Which of the 8 films that contain cobalt has a maximum atomic spin moment of 1.946 μB? A result within 0.030 μB is accepted, and the maximum atomic spin moment is obtained for each candidate separately from LDA calculations in VASP 6.6.1.

For each candidate, the mean nearest-neighbour distance has been calculated previously. These values are collected in the table.

| candidate | crystal structure | film | mean nearest-neighbour distance (Å) |
|---|---|---|---|
| Fe2CoNi(110) | P4/mmm | 8.1 Å | 2.35 |
| FeCo(110) | CsCl type | 7.8 Å | 2.35 |
| Li3CrAlCoO6(010) | – | 8 Å, Cr at the surface | 1.88 |
| FeCoNi(010) | Imm2 | 8.7 Å | 2.39 |
| AlFe2Co3(110) | – | 12 Å, Al at the surface | 2.35 |
| CoRh(100) | Pmmn | 7.8 Å | 2.42 |
| Li3AlFeCoO6(010) | – | 8 Å, Fe at the surface | 1.89 |
| Co3Pd4(100) | C2/m | 5.2 Å | 2.49 |

Earlier results for films that contain cobalt show a tendency for a larger mean nearest-neighbour distance to go with a smaller maximum atomic spin moment, and this tendency guides the search. The first candidate is Fe2CoNi(110), and its maximum atomic spin moment is found to be 2.740 μB. The value lies above the target. A candidate with a larger mean nearest-neighbour distance is therefore needed, and Co3Pd4(100), with 2.49 Å, is calculated, giving 1.936 μB. This crystal meets the target within the tolerance, and no further candidates are examined after two runs.